At what share of Si replaced by Sn does the formation energy of TiSi3O8 (P3m1) reach −2.0688 eV/atom, to within 0.0600 eV/atom? This is answered with a series of SevenNet-l3i5 calculations in SevenNet 0.13.0. Only the settings 0, 33.3, 66.7 and 100 % are available for runs in this workflow.

The first run, at 100 %, gives −1.6832 eV/atom.

The first run used a setting at the end of the available range, and its result was too high. Only settings on one side therefore remain, and the next to try is 66.7 %, which gives −2.0544 eV/atom. With this value inside the tolerance, the workflow finishes.